Here the biaxial strain in the (0001) plane is varied until the band gap of MgZnO2 (R-3m) comes to 4.74 eV, allowing 0.01 eV either way. Each run is a GLLB-SC calculation in GPAW. The atomic positions and cell shapes were taken from a prior PBE relaxation. Runs can be set up at -2, -1, 0, +1 and +2 %, but not at any setting other than these.

A first run at 0 % comes out at 4.60 eV. This is too low. One run does not show which direction to move in, so the second run is at −1 %, giving 4.67 eV. A linear estimate based on the last two runs suggests −2.0 %. The closest setting is −2 %, and the calculation there gives 4.74 eV. That is within tolerance of the target, so the search stops here.